Which biaxial strain in the (0001) plane gives AlIn6As2P5 (R3m) a volume per atom of 24.85 Å³, within 0.08 Å³? Each run is a PBEsol calculation in VASP 6.6.1. Only the settings -1.5, 0, +1.5 and +3 % are open for runs.

Run 1 at 0 % yields 25.42 Å³. The value so far is too high. Since stretching a crystal usually gives it more volume, the next setting is -1.5 %, which gives 24.89 Å³. This meets the target within the tolerance, and no further runs are needed.